At which share of Si replaced by Ge does the shear modulus of Si (diamond) reach 50 GPa within 1 GPa? Determined by calculations with PBEsol in the unnamed code. Runs are possible only at 0, 25, 50, 87.5 and 100 %.

First run at 100 % gives 48 GPa. Since the first run, at an extreme setting, fell short, the remaining candidates all lie on one side. 87.5 % gives 51 GPa. The search is complete after two runs, as this result lies within tolerance. The setting for exactly 50 GPa, interpolated between runs, is about 91.7 %.